## Search over biaxial strain in the (0001) plane for a target strain normal to the plane of WMoTe3S (P3m1)

It is to be determined at which biaxial strain in the (0001) plane the strain normal to the plane of WMoTe3S (P3m1) is 1.2 %, with a tolerance of 0.1 %. rev-vdW-DF2 calculations in VASP are used for this. The choice of setting is confined to -2.4, -1.2, +1.2 and +2.4 %, as runs cannot be performed anywhere else.

A first run was made at +2.4 %, giving -1.3 %. The result so far is too low. Given that a crystal that is stretched in a plane usually gets thinner across it, the appropriate next setting is -1.2 %, and the value obtained with it is 0.6 %.

The linear estimate based on the last two runs is about -2.3 %. Since -2.4 % is the nearest available setting, it was chosen, giving 1.2 %. As the target is reached within the tolerance, the search is stopped. Three runs were made in all.